## The minimum direct gap of Sc2Ge2O7 (C2/m) as a function of biaxial strain in the (100) plane

For Sc2Ge2O7 (C2/m), we need the biaxial strain in the (100) plane at which its minimum direct gap comes to 4.825 eV within 0.005 eV. We find it with TPSS runs in VASP 6.6.1. Before these calculations, the crystal structures were relaxed with HSE06. Runs can only be done at -1.5, -0.75, 0, +0.75 and +1.5 %.

A first run at +1.5 % returns 4.656 eV. Because the first run already sat at one end of the range and came out too low, the search can only move to one side. With +0.75 %, the result is 4.730 eV. From a straight line through the two latest results, the target should lie near -0.21 %. The closest setting, 0 %, gives 4.787 eV. Linearly, the last two runs point to about -0.50 %. Running at -0.75 %, the nearest available, yields 4.822 eV. Since this falls within the tolerance, no further run is needed.